To find a crystal among 15 crystals that contain molybdenum with a mean nearest-neighbour distance of 2.5442 Å (within 0.0300 Å), I calculated candidates one at a time using PBE+rVV10L in VASP 6.6.1.

The table lists the known mean atomic mass for each candidate.

| candidate | mean atomic mass (u) |
|---|---|
| MoN (P6_3mc) | 55 |
| MoSeS (P-6m2) | 69 |
| MoSe2 (R3m) | 85 |
| TaReMoP3 (P-6) | 93 |
| MoSe2 (CdI2 type) | 85 |
| MoSeS (R3m) | 69 |
| MoC (WC type) | 54 |
| MoSeS (P-3m1) | 69 |
| ZrMo2 (cubic Laves) | 94 |
| Zr2MoN3 (P-3m1) | 53 |
| Cd2WMoO8 (P2) | 53 |
| W2MoSi6 (Fmmm) | 70 |
| WMoTe2Se2 (P-6m2) | 115 |
| MoB2 (P6/mmm) | 39 |
| NbWMo2Ge8 (Pmmm) | 87 |

The choice is guided by a trend seen in earlier results for crystals that contain molybdenum: a higher mean atomic mass mostly goes with a larger mean nearest-neighbour distance.

The first candidate is MoB2, and its mean nearest-neighbour distance comes out as 1.9681 Å. That is too low, so a crystal with a higher mean atomic mass comes next: MoSe2 (R3m), whose mean atomic mass is 85 u. It gives 2.5403 Å. Close enough: this is the crystal that was wanted.